We want the minimum direct gap of Si3N4 (P6_3/m) to come to 6.203 eV, within 0.010 eV, and ask which pressure achieves this. The answer comes from HSE06@PBE calculations in GPAW. Before these calculations, the structures were relaxed with a different method, r2SCAN. Only the settings 0, 5, 10 and 15 GPa are open to calculation, and no values in between can be tried.

The search opens with a run at 0 GPa, which gives 6.051 eV.

Starting at an end of the range gave a value that was too low. That leaves a single direction to search in, and the next choice is 10 GPa. It yields 6.198 eV. That is close enough to the target of 6.203 eV, so we stop.